# Which strain along [001] under uniaxial stress gives Hf2Ti2NbN5 (Cm) the required volume per atom

We search for the strain along [001] under uniaxial stress that brings the volume per atom of Hf2Ti2NbN5 (Cm) to 10.48 Å³ within 0.01 Å³, using PBEsol in VASP. We can run calculations only at -1, 0, +1 and +2 %.

The first run, at 0 %, gives 10.44 Å³. The current result is too low, and stretching a crystal usually gives it more volume. The search therefore tries +1 % next and obtains 10.50 Å³. No setting meets the tolerance. The target of 10.48 Å³ lies between the results for the neighbouring settings 0 % and +1 %, but neither result comes close enough. The nearer one is +1 %, with 10.50 Å³, and a straight line between the two results reaches the target at about +0.7 %.